The question is at which biaxial strain in the (0001) plane the mean nearest-neighbour distance of LiScS2 (R-3m) reaches 2.558 Å, within 0.002 Å. We answer it with PBE+D3(BJ)-ATM calculations in the unnamed code. For this question, only the settings -3, -2, -1 and 0 % are open to us in the runs.

The starting point is 0 %, with a result of 2.570 Å. Known from physics: stretching a crystal usually moves its atoms apart. With the current value too high, the search moves to −1 % and obtains 2.559 Å. The result is within the tolerance, which completes the search. In total we made two runs.